# Screening films that contain silicon by minimum direct gap

Our aim was to identify, among 11 films that contain silicon, a crystal with a minimum direct gap of 4.06 eV to within 0.10 eV. Each candidate's minimum direct gap was calculated in turn with PBE in CP2K 2026.2.

The mean nearest-neighbour distance of each candidate is known from earlier calculations and is listed in the table below.

| candidate | crystal structure | film | mean nearest-neighbour distance (Å) |
|---|---|---|---|
| SiGe2C(11-20) | P3m1 | 7.2 Å | 2.07 |
| SrSiN2(010) | P2_1/c | 3.6 Å | 1.86 |
| SnSiO4(010) | Cmmm | 6.4 Å | 1.87 |
| Si2Ge2SbN3O2(100) | – | 10 Å, Sb at the surface | 1.82 |
| HfSiO4(110) | F-43m | 8.7 Å | 1.67 |
| BaSiN2(001) | Cmce | 3.8 Å | 1.90 |
| SiO2(0001) | P3_221 | 10.9 Å | 1.60 |
| Si2GeN4(010) | P2_1/m | 5.9 Å | 1.70 |
| ZrSiO4(100) | I-4m2 | 7.4 Å | 1.81 |
| Si4GeC(11-20) | P3m1 | 3.6 Å | 2.05 |
| SnGeSiC(11-20) | P3m1 | 3.7 Å | 2.00 |

For films that contain silicon, previous results indicate that the minimum direct gap tends to be smaller where the mean nearest-neighbour distance is larger, and the choice of the next candidate followed this trend. The first candidate was SrSiN2(010), whose minimum direct gap came out as 1.50 eV. With the value below the target, we moved to SiO2(0001), whose mean nearest-neighbour distance of 1.60 Å is smaller, and found 4.02 eV. This is the crystal that was sought, so the search ended here after two runs.